Which strain along [1-100] under uniaxial stress brings the band gap of Ga5As2P3 (R3m) to 0.76 eV, within 0.01 eV? Calculations with PBE, carried out in VASP, settle this. Only the settings -4.5, -3, -1.5 and 0 % can be computed.

Starting at -3 %, we obtain 0.69 eV.

The result lies below the target. A single run cannot reveal the trend, so the next run is at -4.5 %. The value there is 0.47 eV.

That step took the result in the wrong direction. At 0 %, on the opposite side, the value is 0.79 eV.

The runs at -3 % and 0 % lie on either side of the target. We therefore calculate at -1.5 %, obtaining 0.76 eV.

This lies within the tolerance. The search ends here.